In this search, the setting that changes is the share of Ge replaced by Sn, and the goal is a lattice parameter c of 4.31 Å for La2Zn6Ge3 (P-62m), within 0.01 Å. All runs use PET-OMat-S in UPET. It helps to keep in mind that the calculations cover just 0, 33.3, 66.7 and 100 %, and nothing beyond these settings.

We begin at 0 %, which gives 4.18 Å.

The first run already used a setting at one end of the available range, and its result came out too low. That leaves only settings on one side to try, so the next run uses 66.7 %. It gives 4.32 Å.

The value now falls within the accepted range around the target, so the search is complete after two runs.

If we interpolate between the runs, the setting for exactly 4.31 Å comes out at about 61.9 %.